**Adjusting biaxial strain in the (0001) plane to reach a target in-plane stress in GaInO3 (R-3)**

At which biaxial strain in the (0001) plane does GaInO3 (R-3) have an in-plane stress of 3.344 GPa, to within 0.600 GPa? Calculations with PBEsol in VASP 6.6.1 are used to answer this. The available settings are -1.6, -0.8, +0.8 and +1.6 %, and runs at settings in between are not possible.

Starting at -0.8 %, the calculation gives -3.062 GPa. Our value at this stage is too low, and more stretching needs more tensile stress. The next setting is therefore +0.8 %, with a result of 2.949 GPa. With this result inside the tolerance, no further runs are needed.